The aim is to find the pressure that brings the lattice parameter a of ScAuSn2O6 (Pmm2) to 3.996 Å, with a tolerance of 0.005 Å. Runs were done with PET-MAD-S 1.6 in UPET 0.3.1. Only a fixed set of settings can be used for the runs, namely 0, 2.5, 5, 7.5 and 10 GPa.

The initial run was done at 0 GPa and yields 4.006 Å. The value so far is too high. Since pressure usually shortens the lattice parameters, the next run uses 5 GPa, which gives 3.904 Å. Since the target falls between the values obtained at 0 GPa and 5 GPa, a run at 2.5 GPa was made, giving 3.981 Å. Between the adjacent settings 0 GPa and 2.5 GPa, the result passes through the target of 3.996 Å, but both values miss it by more than the tolerance. The best available setting is therefore 0 GPa, with 4.006 Å. A linear estimate puts the crossing at about 1.0 GPa.